### Finding the share of N replaced by C at which HfTiN2 (P-3m1) reached a chosen density of states near the Fermi level

Our goal was a density of states near the Fermi level of 0.338 states/eV per atom, within 0.004 states/eV per atom, for HfTiN2 (P-3m1). The question was which share of N replaced by C gave this, and we found out by calculation with r2SCAN in VASP. We could only run calculations at 0, 5.56, 12.5 and 25 %, so we limited the search to these settings.

At 25 %, the first calculation gave 0.276 states/eV per atom. We had started at one end of the range, and the result there was already too low. Because no setting lay further out on that side, the search could only continue in the other direction. The next run used 12.5 % and returned 0.298 states/eV per atom. The last step went the right way but not far enough. We moved further, to 5.56 %, and got 0.336 states/eV per atom. That result fell within the tolerance of the target, and we ended the search after three runs.

For reference, every run from the steps above is collected here in the order it was carried out.

```
share replaced (%)	DOS within 0.4 eV of the Fermi level (states/eV per atom)
25	0.276
12.5	0.298
5.56	0.336
```